## A crystal of specified formation energy from crystals of space group C2

Among 12 crystals of space group C2, one with a formation energy of -0.604 eV/atom, within 0.100 eV/atom, is sought. Candidates are calculated one at a time with PBEsol in VASP.

The table lists the mean nearest-neighbour distance of each candidate, as obtained in earlier calculations.

```
candidate     mean nearest-neighbour distance (Å)
Zn3SiGe2P6                                  2.305
Pd5Pt3Mo4                                   2.704
Y3Sc3Ta2O14                                 2.038
ZnCdBi4Se8                                  2.670
NaAl2Ag3B2S8                                2.125
ZrNbSi2Ge2                                  2.630
Sc2Al2GaInN6                                2.089
CdHg2Te3                                    2.744
Ga2Ag2SeS3                                  2.356
Zn3Si2GeP6                                  2.293
Al8Cu3Ir                                    2.494
ZrSi4GeO12                                  1.651
```

In earlier results for crystals of space group C2, the formation energy is mostly higher where the mean nearest-neighbour distance is larger. Candidates are chosen accordingly.

Starting with Ga2Ag2SeS3 gives -0.492 eV/atom. Too high. Next is Zn3SiGe2P6, whose mean nearest-neighbour distance is smaller at 2.305 Å, giving -0.211 eV/atom. Zn3SiGe2P6 moved the result away from the target, so the mean nearest-neighbour distance is not the only factor. The search continues. Since the value is too high, the search moves to a smaller mean nearest-neighbour distance: NaAl2Ag3B2S8 (2.125 Å), giving -0.612 eV/atom. This crystal meets the target -0.604 eV/atom within the tolerance and ends the search after three runs.